# Which biaxial strain in the (100) plane gives SiSe2 (Ibam) the desired mean nearest-neighbour distance

The goal is a mean nearest-neighbour distance of 2.294 Å for SiSe2 (Ibam), within 0.001 Å. We vary the biaxial strain in the (100) plane and calculate with PBE+D3(BJ) in ABINIT 10.8.3. Calculations are available only at -1.5, -0.75, 0, +0.75 and +1.5 %.

Run one uses +1.5 % and gives 2.300 Å.

Because stretching a crystal usually moves its atoms apart, a result that is too high points to 0 %. That setting gives 2.294 Å. This value is close enough to 2.294 Å. The search is complete after two runs.